### Worked exercise: searching crystals that contain strontium for a given Debye temperature

Problem: among 15 crystals that contain strontium, find one with a Debye temperature within 10.0 K of 302.0 K. Method: PBE, in Quantum ESPRESSO 7.5, calculating one candidate after another. The following table gives the known mean atomic mass of each candidate.

| candidate | mean atomic mass (u) |
|---|---|
| SrZrO3 (cubic perovskite) | 45.37 |
| SrZn2N2 (P-3m1) | 49.28 |
| BaSr3F8 (Pm-3m) | 46.01 |
| BaSrCl2F2 (Imma) | 55.64 |
| Ba3SrCl4F4 (I4mm) | 59.78 |
| BaSrF4 (P4/mmm) | 50.16 |
| BaSrSeO (P4/mmm) | 79.98 |
| Sr3Ca5 (I4/mmm) | 57.91 |
| Sr4Sb2O (I4/mmm) | 87.14 |
| CsSrF3 (cubic perovskite) | 55.50 |
| SrTe (rock salt) | 107.61 |
| SrCa2SbN (P4/mmm) | 60.71 |
| BaSr3Cl4F4 (I4mm) | 51.50 |
| BaSrTeO (P4/mmm) | 92.14 |
| Sr6BiSbN2 (Fm-3m) | 88.45 |

Since earlier results for crystals that contain strontium show the Debye temperature mostly falling as the mean atomic mass rises, we choose candidates with this in mind.

1. The first candidate is CsSrF3, and its Debye temperature comes out as 258.7 K.
2. Too low. We therefore choose BaSr3F8, whose mean atomic mass is lower (46.01 u), and find 330.4 K.
3. From a straight line through the last two results we estimate a mean atomic mass of 49.77 u. The nearest candidate left is BaSrF4, with 50.16 u, giving 307.3 K.

This crystal meets the requirement, and we stop here after three runs.